A band gap of 0.178 eV, with a tolerance of 0.040 eV, is to be found among 11 crystals of space group I-4m2 that contain phosphorus. Each candidate is calculated separately with PBE in CP2K.

The following table lists the previously calculated volume per atom of each candidate.

| candidate | volume per atom (Å³) |
|---|---|
| Al5SbAs2P2 | 23.669 |
| Ga5SbAs2P2 | 23.882 |
| AlIn2As2P | 26.530 |
| AlB2AsP2 | 15.339 |
| Al3Sb2P | 26.843 |
| AlGa2As2P | 22.827 |
| Ga3SbP2 | 23.800 |
| In5SbAs2P2 | 29.815 |
| Ga3Sb2P | 26.939 |
| AlB2P3 | 14.495 |
| B3Sb2P | 16.112 |

Since earlier results for crystals of space group I-4m2 that contain phosphorus show that a smaller band gap is mostly found together with a larger volume per atom, the candidates were chosen accordingly.

1. The first candidate is Ga3Sb2P, for which a band gap of 0.000 eV is obtained.
2. Too low a value is obtained, so the search moves to a smaller volume per atom. Ga5SbAs2P2, at 23.882 Å³, gives 0.184 eV.

This crystal is thus the one that was sought, found after two runs.